Which biaxial strain in the (0001) plane brings the density of WN (P6_3/mmc) to 17.022 g/cm³, within 0.070 g/cm³? Calculations with r2SCAN in VASP can answer this. No settings other than -3, -1.5, 0, +1.5 and +3 % can be used for the runs.

At 0 %, the calculation gives 16.288 g/cm³. Because stretching a crystal usually lowers its density, and the current value is too low, the appropriate next step is -3 %. The run there gives 17.014 g/cm³. The search ends here, with 17.014 g/cm³ at -3 %, after two runs.